The question is at which biaxial strain in the (10-10) plane the in-plane stress of SiSn3O8 (R-3) reaches -6.8 GPa, within 1.0 GPa. Calculations with rigid-ion Morse in LAMMPS answer it. The permitted settings are -3, -1.5, +1.5 and +3 %. Runs at other settings are not possible.

Run one is at -3 %. It gives -15.1 GPa. The value so far is too low. It is known that more stretching needs more tensile stress. The next setting is chosen on the side this points to. That setting is +1.5 %. It gives 6.1 GPa. A straight line through the two latest points reaches the target at roughly -1.2 %. The setting -1.5 % comes closest. The run there gives -7.1 GPa. The tolerance is met. The search is complete after three runs.